This search covers 10 crystals that contain oxygen. The goal is a density of 5.3 g/cm³ within 0.2 g/cm³, and we calculate candidates one at a time using SevenNet-l3i5 in SevenNet 0.13.0.

The table below lists the mean atomic mass of each candidate, which is already known.

| candidate | mean atomic mass (u) |
|---|---|
| Sr4Cu4Se2SOF4 (I4mm) | 55 |
| HfZn4SnO8 (P2/m) | 49 |
| ZrTi3O8 (P3m1) | 30 |
| SrTi2PbO6 (Amm2) | 49 |
| Na4SiGeSO5 (Cm) | 25 |
| BaTaO3 (cubic perovskite) | 73 |
| Ca2NiCuO6 (P4/mmm) | 30 |
| CdCO3 (R-3c) | 34 |
| LaScO3 (P3m1) | 46 |
| Na2NiO2 (P2_1/m) | 27 |

Among crystals that contain oxygen, a higher mean atomic mass has mostly gone with a higher density in earlier results. We use that to guide the choice. Our first calculation is for Na2NiO2 and gives 3.7 g/cm³. Too low a value calls for a higher mean atomic mass. The candidate CdCO3, with 34 u, is calculated next and gives 4.7 g/cm³. That is too low, so a crystal with a higher mean atomic mass is next: LaScO3, whose mean atomic mass is 46 u. It gives 5.4 g/cm³. With that, the crystal we were after is found, after three runs.